The question is at which biaxial strain in the (0001) plane the band gap of Ca2AuBrO2 (R-3m) reaches 4.798 eV, within 0.010 eV. This can be answered with calculations using DD-RSH-CAM in the unnamed plane-wave code. For the structures themselves, a relaxation with r2SCAN was done first, and these calculations start from it. The set of settings is fixed at -4.5, -3, -1.5 and 0 %, and runs outside that set are not possible.

A first run at 0 % comes out at 5.017 eV. At an end of the range, the first value was too high. There is nothing further out to try, so the search steps inward to -3 %, where the value is 4.850 eV. From a straight line through the two most recent results, the target should be at about -3.9 %. The run at -4.5 %, as close as possible to that, gives 4.793 eV. That falls within the tolerance around the target, which ends the search.